Exercise: tuning the minimum direct gap of Li2O (antifluorite) through the strain along [001] under uniaxial stress

Problem: at which strain along [001] under uniaxial stress does the minimum direct gap of Li2O (antifluorite) reach 6.846 eV, within 0.020 eV? We answer this with calculations using HSE06 in the unnamed code. The calculations are limited to the settings 0, +1.5, +3 and +4.5 %.

A first calculation at 0 % yields 7.193 eV.

The first setting lies at the end of the range. Its value is too high. So the search continues on the one side that is left, with +1.5 %. This gives 7.074 eV.

From the last two points, a straight line predicts the target at roughly +4.4 %. We choose +4.5 %, which is closest. The result is 6.832 eV.

The result agrees with the target 6.846 eV within the tolerance. We stop after three runs.